Calculations with LDA in VASP were used to find the strain along [001] under uniaxial stress that brings the volume per atom of YScAlN3 (Imm2) to 11.35 Å³ within 0.01 Å³. The computed settings are restricted to 0, +1.2, +2.4 and +3.6 %.

The first run, at 0 %, gives 11.20 Å³. The value obtained so far is too low, and stretching a crystal usually gives it more volume. The search therefore moved to +1.2 %, where the result is 11.28 Å³.

From a straight line through the previous two runs, the target is expected at about +2.3 %. The next run was therefore made at +2.4 % and gives 11.35 Å³. This value lies within the tolerance of the target, and the search stops here.